Here is our question. At which biaxial strain in the (010) plane does the minimum direct gap of SnS (Pnma) reach 1.20 eV, within 0.01 eV? We answer it with optB88-vdW calculations in VASP. The structures used here were not relaxed with the same method. They were relaxed beforehand with r2SCAN. Keep in mind that only a few settings are available. They are -3.6, -2.4, -1.2 and 0 %.

We begin at 0 %. The first run gives 1.27 eV.

The first run sat at one end of the range of settings, and its result came out too high. That leaves settings on one side only. The next run, at −2.4 %, gives 1.14 eV.

From the last two runs, a linear estimate gives about −1.3 %. The nearest available setting is −1.2 %. It yields 1.20 eV.

The result is close enough to the target of 1.20 eV. We can stop the search now.